Finding a crystal with a set formation energy among crystals of three elements

We searched 12 crystals of three elements for a formation energy of -2.405 eV/atom within 0.100 eV/atom, running SevenNet-0 in SevenNet on one candidate at a time. Each candidate's mean atomic mass, known beforehand, is listed here.

| candidate | structure | mean atomic mass (u) |
|---|---|---|
| CsW2Se6 | Fd-3m | 108.3 |
| Sc4In2O9 | Cm | 36.9 |
| La4BiSb | I4mm | 147.7 |
| Hf3NbO8 | P-4m2 | 63.0 |
| Ga2InN3 | Cmc2_1 | 49.4 |
| Mg4ZnO5 | R-3m | 24.3 |
| K2AgBi | Cmcm | 98.8 |
| InAu4Pd7 | P-43m | 137.3 |
| InCuO2 | Pna2_1 | 52.6 |
| Ti2MoGe2 | P4/mbm | 67.4 |
| MgHf2Nb | Pmm2 | 118.5 |
| KCdF3 | cubic perovskite | 41.7 |

The choice was guided by earlier results for crystals of three elements: a higher mean atomic mass mostly went with a higher formation energy.

The first candidate was Ga2InN3, with a formation energy of -0.302 eV/atom.

Too high: the next choice was Mg4ZnO5, whose mean atomic mass was lower at 24.3 u. The result was -2.452 eV/atom.

That matched the target of -2.405 eV/atom, so the search stopped after two runs.